Biaxial strain in the (100) plane required for a target band gap of Mo4Se3S5 (Cm)

At which biaxial strain in the (100) plane does the band gap of Mo4Se3S5 (Cm) reach 1.191 eV, within 0.006 eV? Calculations with HSE06@PBE in GPAW 26.7.0 answer this. Before these calculations, each structure was relaxed with PBE+D3(BJ). Settings other than -3.6, -2.4, -1.2 and 0 % are not available.

Starting at 0 % gives 1.161 eV.

With the first run at an extreme setting giving too low a value, the search can continue on one side only. It continues with -1.2 %, which gives 1.190 eV. The result is within the tolerance, so the search stops here, after two runs.